The question here is at which biaxial strain in the (001) plane the density of GaRu (CsCl type) reaches 10.779 g/cm³, within 0.020 g/cm³. Calculations with SCAN in VASP 6.6.1 are used to answer it. Only the settings -1.5, -0.75, 0, +0.75 and +1.5 % were available for the runs.

At +1.5 %, the first run yields 10.540 g/cm³. It is known that stretching a crystal usually lowers its density. With the present value too low, the next run therefore uses +0.75 %, which yields 10.622 g/cm³. A straight line through the last two runs reaches the target at about −0.69 %. The nearest available setting is −0.75 %, and it gives 10.771 g/cm³. Reaching 10.771 g/cm³ at −0.75 %, the run meets the target of 10.779 g/cm³. The search took three runs.